Which of 9 films that contain tin has an ionisation energy of 8.7 eV, within 0.1 eV? Calculations in GPAW 26.7.0 with HSE06@PBE answer this, one candidate after another. The geometries come from an earlier relaxation with r2SCAN, a separate method. Earlier calculations give the band gap of each candidate. The table lists them.

```
candidate        crystal structure             film  band gap (eV)
GeSnSe2(110)                Cmc2_1           12.5 Å          1.551
Rb2SnBr6(111)                Fm-3m           12.3 Å          2.568
Cs2SnBr6(111)                Fm-3m            6.2 Å          2.926
HfSnO4(100)                   Cmmm           13.5 Å          3.178
SiGe2Sn(110)                 I-42d  4.2 Å, H-capped          2.561
Si3Sn(001)                    Cmcm  6.0 Å, H-capped          2.075
MgSnAs2(110)                 I-42d            6.5 Å          1.070
GeSnTeSe(11-20)                R3m           10.5 Å          0.864
Ge2SnO6(001)                  C2/c            5.3 Å          2.792
```

Earlier results for films that contain tin help here. In them, band gap and ionisation energy mostly increase together. The choice of candidate follows from this.

We start with Si3Sn(001). The calculation gives 5.1 eV.

This is below the target. A larger band gap should help. HfSnO4(100) has a band gap of 3.178 eV, and its result is 8.7 eV.

This crystal meets the target within the tolerance. No further candidates are needed.